### A worked example: the minimum direct gap of Cd3HgSeS3 (Pm) as a function of the strain along [001] under uniaxial stress

In this example, the question is at which strain along [001] under uniaxial stress the minimum direct gap of Cd3HgSeS3 (Pm) reaches 1.20 eV, within 0.01 eV. To answer it, we run calculations with GLLB-SC in GPAW 26.7.0. As a preparation step, all crystal structures were relaxed with PBEsol. For this question, the allowed settings are -1.5, 0, +1.5 and +3 %. A run at any other setting is not possible.

Starting at +1.5 %, the result is 1.26 eV. This value is above the target, and one point alone does not show the direction to move. A second run at +3 % gives 1.20 eV. Since this lies within the tolerance, no further runs are needed.